# Band gap of ZnTe (wurtzite) as a function of biaxial strain in the (0001) plane

At which biaxial strain in the (0001) plane does the band gap of ZnTe (wurtzite) reach 1.011 eV, within 0.010 eV? Calculations with PBE in SIESTA 5.4.2 are used to find out. The available settings are limited to 0, +0.8, +1.6 and +2.4 %.

The first run, at 0 %, gives 1.142 eV. Run one used an extreme setting, and its value was too high. That leaves settings on one side only, and +1.6 % comes next, giving 1.011 eV. That is within tolerance of the target, so the search stops here after two runs.